In this exercise, the share of Au replaced by Co is varied until the longitudinal speed of sound of Au (fcc) equals 6.45 km/s within 0.20 km/s. The values are calculated with PBE using the unnamed plane-wave code. The search is restricted to the settings at which runs can be performed, namely 0, 25, 50, 75 and 100 %.

The first run, at 25 %, gives 3.14 km/s.

The value falls short of the target, but one run does not tell us which way to proceed. We therefore try 0 %, which gives 3.00 km/s.

The last step went in the wrong direction, so the next run is made on the other side, at 50 %. It gives 3.97 km/s.

Since the last step moved toward the target without reaching it, we continue to 75 %, where the result is 5.03 km/s.

We have moved the right way but have not yet gone far enough. A run at 100 % gives 6.33 km/s.

The result therefore meets the target within the tolerance. In total, five runs were needed.

The table that follows records each of the preceding runs, listed in the order in which they were carried out.

| share replaced (%) | longitudinal speed of sound (km/s) |
|---|---|
| 25 | 3.14 |
| 0 | 3.00 |
| 50 | 3.97 |
| 75 | 5.03 |
| 100 | 6.33 |